Which of 16 crystals that contain selenium has a bulk modulus of 79.6 GPa, within 2.0 GPa? To find out, the bulk modulus is calculated with SevenNet-l3i5 in SevenNet for one candidate at a time. Earlier calculations provide the volume per atom of every candidate. These values are collected in the following table.

```
candidate	structure	volume per atom (Å³)
AlInCu2Se4	P-3m1	24.776
YBi3Se2O4	Amm2	18.895
MgZn2CdSe4	P3m1	26.113
Mg3ZnSe4	Pm-3m	20.555
Cd4Te3Se	P-43m	34.786
HfGeSe4	I4_1/a	23.614
CrCo2Se4	C2/m	17.461
La2HSeSF	P3m1	19.837
Cd2HgSeS2	P3m1	27.735
Zn3CdTe2SeS	Amm2	27.179
GaCdSbSe	R3m	29.864
MgZnSe2	Cmmm	26.557
Mn4SeS3	P3m1	23.410
KNaCo4Se4	C2/m	19.331
Sn2SeO3	R-3m	17.508
TiPbSeO2	P4/mmm	16.716
```

To guide the choice, we rely on earlier results for crystals that contain selenium: in these, a larger volume per atom is mostly found together with a lower bulk modulus.

Our first calculation is for Mn4SeS3, and the result is 66.1 GPa.

Too low. Following the rule of thumb, we move to a smaller volume per atom and calculate KNaCo4Se4 (19.331 Å³), which gives 39.2 GPa.

Contrary to the rule of thumb, KNaCo4Se4 takes us further from the target. The volume per atom evidently does not decide the matter alone, and we continue. Since the value is too low, we choose TiPbSeO2, which has a smaller volume per atom of 16.716 Å³. The calculation yields 101.1 GPa.

The linear estimate from the last two results is a volume per atom of about 17.624 Å³. Among the remaining crystals, Sn2SeO3, with 17.508 Å³, is nearest, and its value is 66.9 GPa.

This is too low, so the next candidate should have a smaller volume per atom. We take CrCo2Se4, with a volume per atom of 17.461 Å³, and obtain 80.3 GPa.

The result agrees with the target within the tolerance, so the search ends with this crystal.